For HgSe (P3_221), the pressure was varied to bring the density to 9.072 g/cm³, within 0.030 g/cm³. Each run was a rev-vdW-DF2 calculation in VASP. We were able to run the calculations at 0, 0.5, 1 and 2 GPa and at no other settings.

At 0 GPa, the first calculation gave 8.771 g/cm³. At this point the value was too low. From physics, pressure raises the density. Following this, 0.5 GPa was run next and gave 8.925 g/cm³. The last two runs, joined by a straight line, pointed to about 0.98 GPa. Since the nearest available setting was 1 GPa, the run was made there. It gave 9.060 g/cm³. Since this lay within the tolerance, no further runs were needed, and three runs had been made in total.

For reference, the runs from this section were collected in the following table in the order they were made.

```
pressure (GPa)  density (g/cm³)
0                         8.771
0.5                       8.925
1                         9.060
```